Aim: find the biaxial strain in the (0001) plane at which MgZn2CdO4 (P3m1) has a volume per atom of 13.327 Å³, within 0.010 Å³, using PBE in VASP. Settings are limited to -1.5, -1, -0.5 and 0 %.

First run at 0 %: 13.408 Å³.

The value so far is too high. Since stretching a crystal usually gives it more volume, the next run uses -1 %, which gives 13.252 Å³.

A straight line through the two latest runs hits the target at about -0.52 %. At -0.5 %, the nearest available setting, the result is 13.331 Å³.

With this result inside the tolerance, the search is complete.